At which pressure does the melting point of PbClF (P4/nmm) hit 1236 K, within 20 K? We find out by running r2SCAN calculations in VASP. A machine-learned potential gave a first melting point, which was then corrected to r2SCAN. The settings available for runs are 0, 1, 2 and 4 GPa, and only those.

We start at 0 GPa and get 820 K. Too low at the very first setting, which was already at the edge of the range. So the search can only continue on one side, and 1 GPa is the next stop. It returns 934 K. A straight line through the last two runs reaches the target at about 3.6 GPa. The nearest available setting is 4 GPa, which gives 1233 K. Good enough: it is inside the tolerance band around 1236 K, so no further runs are needed.